To find where the density of MnCo3Ni (R3m) comes to 9.52 g/cm³, within 0.03 g/cm³, we vary the pressure and calculate each setting with PET-OMat-S in UPET. Only the settings 0, 2, 4 and 6 GPa are available for calculation.

The search opens at 0 GPa with a result of 8.89 g/cm³. The current value is too low. It is known that pressure raises the density, so the search shifts to 2 GPa and finds 9.05 g/cm³. We continue in the same direction to 6 GPa and obtain 9.51 g/cm³. This one is within the tolerance, and the search finishes.

Every run mentioned so far appears in the table below, listed in the order it took place.

\begin{tabular}{lr}
\hline
pressure (GPa) & density (g/cm³) \\
\hline
0 & 8.89 \\
2 & 9.05 \\
6 & 9.51 \\
\hline
\end{tabular}